The question to be answered is at which share of B replaced by Al the maximum zone-centre vibration frequency of BN (single layer) reaches 1262 cm⁻¹, within 2 cm⁻¹. It is answered by calculations with PET-OMat-S in UPET 0.3.1. Only a limited set of settings is available for the calculations, namely 0, 25, 50, 75 and 100 %.

The search is begun at 50 %, where 1257 cm⁻¹ is found. The value falls short of the target, but one run does not show which way to go. A further run at 25 % is made, and 1262 cm⁻¹ is obtained. The required value, 1262 cm⁻¹, is reproduced within the tolerance, and the search is concluded.